The question here is which of 13 crystals of four elements has a band gap of 2.7 eV, within 0.2 eV. The band gap is calculated with HSE06 in VASP, one candidate at a time.

Earlier calculations give the formation energy for every candidate, as listed in the following table.

\begin{tabular}{lrr}
\hline
candidate & structure & formation energy (eV/atom) \\
\hline
Al4GaAsP4 & Cm & -0.67 \\
Ga2Cu2TeS3 & C2 & -0.61 \\
Zr2SiGeO8 & I-4m2 & -3.02 \\
SrAlGaSe4 & P4/nbm & -1.32 \\
Ga2Ag2TeSe3 & C2 & -0.53 \\
LaYSi2O7 & C2/c & -3.39 \\
Ca2HfTiO6 & P4/mmm & -3.31 \\
ZnCu2GeSe4 & I-4 & -0.50 \\
LaYSi2O7 & C2/m & -3.41 \\
BeCu2GeSe4 & I-4 & -0.52 \\
Mg2SiPbP4 & I-4 & -0.32 \\
LaZnPO & P4/nmm & -2.03 \\
CdCu2SiTe4 & Aem2 & -0.29 \\
\hline
\end{tabular}

The choice is guided by a trend seen in earlier results for crystals of four elements: a higher formation energy mostly comes with a smaller band gap. For ZnCu2GeSe4, the first candidate, the result is 1.2 eV. That falls short, so a crystal with a lower formation energy is next. For SrAlGaSe4, with a formation energy of −1.32 eV/atom, we find 2.8 eV. That settles the search: this crystal is the one that was looked for.